Search for the share of Zn replaced by Cd that gives ZnO (zinc blende) the wanted shear modulus

Using SevenNet with SevenNet-0, a series of runs for ZnO (zinc blende) was made to locate the share of Zn replaced by Cd that gives a shear modulus of 35.6 GPa to within 0.9 GPa. At 0, 25, 50, 75 and 100 %, and at no other setting, runs could be performed.

The search begins at 75 %, where the result is 23.4 GPa. With the result too low and no direction yet known, a second calculation at 25 % gives 31.5 GPa. Moving in the same direction but further, to 0 %, yields 35.8 GPa. This lies within the tolerance, so the search ends here.

The table below collects every run from the preceding text, in the order of execution.

| share replaced (%) | shear modulus (GPa) |
|---|---|
| 75 | 23.4 |
| 25 | 31.5 |
| 0 | 35.8 |